Which of the crystals of space group Im-3 comes closest to the wanted lattice parameter a

Among 10 crystals of space group Im-3, one is sought whose lattice parameter a equals 7.582 Å to within 0.070 Å. Candidates are calculated one by one with PET-MAD-S 1.6 in UPET. Known values of mean atomic mass for the candidates are listed below.

```
candidate  mean atomic mass (u)
LaRu4P12                  53.82
RhSb3                    117.05
NbAl12                    32.05
IrSb3                    139.38
LaOs4Sb12                138.88
CoP3                      37.96
CoSb3                    106.05
LaOs4As12                105.82
LaOs4Bi12                200.45
LaOs4P12                  74.80
```

The choice is guided by earlier results for crystals of space group Im-3. In these, a higher mean atomic mass mostly accompanies a larger lattice parameter a. Starting with CoSb3, the result is 9.061 Å. To bring the value down, a candidate with a lower mean atomic mass is taken: NbAl12, at 32.05 u. The result is 7.625 Å. This crystal is the one sought, and the search ends.